Setting the mean nearest-neighbour distance of Ti3NbC4 (R-3m) through the biaxial strain in the (0001) plane

This section finds the biaxial strain in the (0001) plane that gives Ti3NbC4 (R-3m) a mean nearest-neighbour distance of 2.1696 Å. The tolerance is 0.0020 Å. LDA calculations in VASP are used. Calculations can be done at -2, -1, 0, +1 and +2 % only.

At +1 %, the first run gives 2.1584 Å. The last result is too low, and stretching a crystal usually moves its atoms apart. The next setting is +2 %. It yields 2.1686 Å. This is within the tolerance, so the search ends.